### Worked solution: matching the minimum direct gap of Te (P3_121) by choice of shear strain between [0001] and [1-100]

The task is to find the shear strain between [0001] and [1-100] that brings the minimum direct gap of Te (P3_121) to 0.692 eV within 0.010 eV. I use mBJ in VASP 6.6.1 for each run. The geometries come from a prior relaxation with HSE06. The settings available to me are 0, +1.5, +3 and +4.5 %, and nothing in between.

At 0 % I obtain 0.794 eV.
Starting from the extreme setting gave a value that is too high, so I move inward to +1.5 %. The result is 0.758 eV.
A straight line through the last two runs reaches the target at about +4.2 %. The nearest available setting is +4.5 %, which gives 0.671 eV.
With the target between the values at +1.5 % and +4.5 %, I go to +3 % and find 0.724 eV.
The results for +3 % and +4.5 % lie on either side of the target of 0.692 eV, and there is no setting between them. Neither is within the tolerance. The closer one is +4.5 %, with 0.671 eV. By linear interpolation the target corresponds to about +3.9 %.